Tuning the lattice parameter c of Ti2Mo2CN (I-4m2) by pressure

The question is at which pressure the lattice parameter c of Ti2Mo2CN (I-4m2) reaches 8.304 Å, within 0.020 Å. I answer it with PET-OMat-S calculations in UPET. The settings open to me are 0, 3, 6 and 12 GPa. Nothing in between can be run.

The first run, at 0 GPa, gives 8.494 Å. Status: the value is too high. From physics, pressure usually shortens the lattice parameters. I therefore ran 6 GPa next, which returned 8.307 Å. This value is acceptable, and I stopped the search.